Here the goal is a minimum direct gap of 12.9 eV for N (Pa-3), to within 0.1 eV, by adjusting the pressure. I did the calculations with DD-PBE0 in VASP. For the structures I used HSE06+D3 relaxations done in advance, with a different method from the one used here. For this I'm restricted to runs at 0, 2, 4 and 8 GPa.

First I tried 0 GPa. That gives 14.8 eV.
With the first run placed at one end of the range of settings and its result too high, all remaining candidates lie on a single side. Among them, 4 GPa comes next, and it gives 12.9 eV.
Since this is within the tolerance, I ended the search here.